A search was made for the biaxial strain in the (001) plane that brought the density of states near the Fermi level of CdTe (rock salt) to 0.35 states/eV per atom, within 0.01 states/eV per atom, using calculations with PBEsol in Elk. These calculations were performed on structures relaxed in advance with r2SCAN. Runs were possible only at the following settings: -4.5, -3, -1.5 and 0 %.

The first run, at −3 %, gave 0.40 states/eV per atom. This was higher than the target. A single result did not show in which direction to move, so the calculation was repeated at 0 %, which gave 0.45 states/eV per atom. The direction of the last step was wrong. A run on the other side, at −4.5 %, gave 0.35 states/eV per atom. This value satisfied the tolerance set for the target, and the search finished after three runs in total.